### Finding a target mean nearest-neighbour distance among crystals of space group P4/mmm that contain nickel

To find a crystal with a mean nearest-neighbour distance of 2.5091 Å, within 0.0040 Å, candidates from a set of 10 crystals of space group P4/mmm that contain nickel are calculated one by one. The calculations use EAM in LAMMPS.

For every candidate, the mean atomic mass is already known. It is given in the following table.

| candidate | mean atomic mass (u) |
|---|---|
| FeCo2Ni | 58.1 |
| Fe2NiPd | 69.2 |
| Fe2CoNi5 | 58.0 |
| FeNi6Pt | 75.4 |
| NiCu9Pt2 | 85.1 |
| FeNiPdPt | 104.0 |
| Fe5Co2Ni3 | 57.3 |
| CoNi2Cu4Pt | 78.2 |
| Fe4CoNi2Pt | 74.3 |
| Fe7Co4Ni3 | 57.3 |

The choice of candidates is guided by earlier results for crystals of space group P4/mmm that contain nickel. In these, a higher mean atomic mass has mostly come with a larger mean nearest-neighbour distance. Fe4CoNi2Pt is calculated first, with a result of 2.5132 Å. To bring the result down, the search picks a crystal with a lower mean atomic mass: Fe2NiPd (69.2 u). It gives 2.5973 Å. Fe2NiPd did not follow the rule of thumb: its result lies further from the target. The mean atomic mass is therefore not all that matters. The search goes on. To bring the result down, the search picks a crystal with a lower mean atomic mass: Fe7Co4Ni3 (57.3 u). It gives 2.4580 Å. Drawing a straight line through the last two points gives a mean atomic mass of roughly 61.7 u for the target, and the nearest remaining candidate, FeCo2Ni (58.1 u), yields 2.5106 Å. This is the crystal that was looked for, found after four runs.